## Locating the biaxial strain in the (001) plane at which PdPtW (Imm2) reached the desired volume per atom

The question was at which biaxial strain in the (001) plane the volume per atom of PdPtW (Imm2) would reach 14.329 Å³, within 0.030 Å³. Calculations with PET-OMAD-S in UPET 0.3.1 were used to answer it. Only the settings -3.6, -2.4, -1.2 and 0 % were open to calculation.

The first run, at 0 %, gave 14.767 Å³.

The current result was too high. As stretching a crystal usually gives it more volume, the setting was moved to -2.4 %, where the value came out at 14.334 Å³.

The result was therefore close enough to the target of 14.329 Å³, and no further runs were made.